Searching over pressure for a target volume per atom in Te (diamond)

For Te (diamond) I wanted the pressure at which the volume per atom reaches 42.24 Å³, within 0.60 Å³. I searched for it with PBE calculations in the unnamed plane-wave code. The available settings are -1, 0, 0.3, 0.7, 1.5, 3, 5, 7.5 and 10 GPa. No runs are possible between or beyond these values.

I started at 0 GPa, which gave 46.39 Å³. At this point the result was too high. It is known that pressure lowers the volume per atom, and that told me which side to search on. The next setting was 0.7 GPa, with a result of 45.23 Å³. A straight line through the last two runs reaches the target at about 2.50 GPa. The nearest setting available is 3 GPa, and it gave 42.27 Å³. Since this lies within the tolerance, no further runs were needed. The search took three runs in total.